Search among crystals that contain strontium for a target Young's modulus

A crystal with a Young's modulus of 46.8 GPa, to within 6.0 GPa, is to be found among 14 crystals that contain strontium. Each candidate is calculated in turn with SevenNet-l3i5+D3(BJ) in SevenNet 0.13.0. Listed below, for each candidate, is the volume per atom as obtained in earlier calculations.

```
candidate,structure,volume per atom (Å³)
Sr2ScBiO6,P4/mmm,14.410
BaSrZr2O6,Pmm2,14.873
BaSrCl2F2,Imma,21.750
SrMg3O4,Pm-3m,11.891
Ba2SrNb2O8,R-3m,17.204
Sr5Ta2Nb2O15,P-3m1,13.512
Sr3TaAl3Si2O14,P321,12.868
Sr2NF,R-3m,18.718
Na2Sr2CS,P-6,21.077
Sr4SeS3,Pm-3m,27.694
SrTe,rock salt,36.258
SrHf2PbO6,Pmm2,14.163
Sr2TiMnO6,P4/mmm,11.641
SrSnO2,P2_1/c,17.133
```

A trend known from earlier results for crystals that contain strontium was used: a larger volume per atom mostly goes with a lower Young's modulus. The search begins with Sr4SeS3, which gives 68.4 GPa. With the result too high, SrTe is taken next, as its volume per atom of 36.258 Å³ is larger. It gives 43.0 GPa. The target 46.8 GPa is thereby met, so this crystal was taken as the one looked for.